Among 10 crystals of space group P-6m2 that contain tin, a crystal is sought with a density of 9.5 g/cm³, within a tolerance of 0.2 g/cm³. The density of each candidate is calculated in turn with PBEsol, using GPAW 26.7.0. The mean atomic mass of each candidate, already known, is listed in the following table.

| candidate | mean atomic mass (u) |
|---|---|
| CuAu2Sn3 | 135.6 |
| Ni2SnBi | 111.3 |
| Sc2NiSnO6 | 36.3 |
| Sc2PdSnO6 | 41.1 |
| InAu2Sn | 156.9 |
| Fe12SnPbBi2 | 88.4 |
| Fe3Ni3Sn2 | 72.6 |
| Sc2PtSnO6 | 50.0 |
| Ru4GeSn | 99.3 |
| La2Cu2SnPb | 121.8 |

Among crystals of space group P-6m2 that contain tin, a higher mean atomic mass has in earlier results mostly gone together with a higher density. The search draws on this tendency.

The first candidate is CuAu2Sn3, for which the density comes out as 10.7 g/cm³. This result is too high, so a crystal with a lower mean atomic mass is taken next: Ni2SnBi, with a mean atomic mass of 111.3 u. It gives 10.5 g/cm³. To lower the result, the search moves to a lower mean atomic mass, selecting Ru4GeSn (99.3 u). The value obtained is 11.2 g/cm³. The result for Ru4GeSn has moved away from the target, contrary to the rule of thumb, which indicates that the mean atomic mass is not the only factor involved. The search nonetheless continues. Since the value exceeds the target, the next candidate should have a lower mean atomic mass. The choice falls on Fe3Ni3Sn2 (72.6 u), which gives 9.4 g/cm³. Accordingly, this is the crystal that was looked for, and no further candidates need be examined.